At which number of layers does the band gap of CdH2O2 (P-3m1) come to 3.899 eV? The answer is found by calculations with HSE06@PBE in GPAW. A deviation of up to 0.020 eV is accepted. The structures used here come from a prior relaxation with r2SCAN+D3(BJ). Only the settings 1, 2, 3 and 4 layers are available for runs.

At 3 layers, the first run gives 3.517 eV.

The result lies below the target. The direction of change is not yet known. The next run, at 1 layer, gives 3.899 eV. The result is close enough to the target. The search finishes after two runs.